Among 10 crystals of three elements, the one with an effective hole mass of 0.325 mₑ, within 0.040 mₑ, was sought. The effective hole mass was calculated for one candidate at a time at the r2SCAN level with the unnamed code. The structures used here were obtained from a preceding relaxation with r2SCAN+D3(BJ).

The band gap of each candidate, as known from earlier calculations, is listed in the following table.

```json
[
  {"candidate": "ZnSn3O4", "structure": "Pmm2", "band gap (eV)": 0.63},
  {"candidate": "Hf3SeS5", "structure": "R3", "band gap (eV)": 1.26},
  {"candidate": "MgSn3O4", "structure": "Pmm2", "band gap (eV)": 0.59},
  {"candidate": "Zr2SeS3", "structure": "Cm", "band gap (eV)": 1.02},
  {"candidate": "In2SeS", "structure": "P6_3mc", "band gap (eV)": 1.06},
  {"candidate": "Zr2Se3S", "structure": "Cm", "band gap (eV)": 0.73},
  {"candidate": "ScSiSe3", "structure": "R-3", "band gap (eV)": 1.47},
  {"candidate": "Sn3SeS5", "structure": "R3", "band gap (eV)": 1.57},
  {"candidate": "Mo5Te2Se8", "structure": "Cm", "band gap (eV)": 0.96},
  {"candidate": "Al2PN", "structure": "P-6m2", "band gap (eV)": 1.03}
]
```

The choice of the next candidate was based on earlier results for crystals of three elements, according to which a larger band gap is mostly accompanied by a larger effective hole mass.

The calculation for Hf3SeS5, chosen as the first candidate, yielded 0.755 mₑ.

As the value was too high, Zr2SeS3 was taken next because of its smaller band gap of 1.02 eV. A value of 0.727 mₑ was obtained.

The value being above the target, the next candidate was Zr2Se3S, which has a smaller band gap (0.73 eV). It gave 0.351 mₑ.

Since this result lies within the tolerance, the search was concluded with this crystal.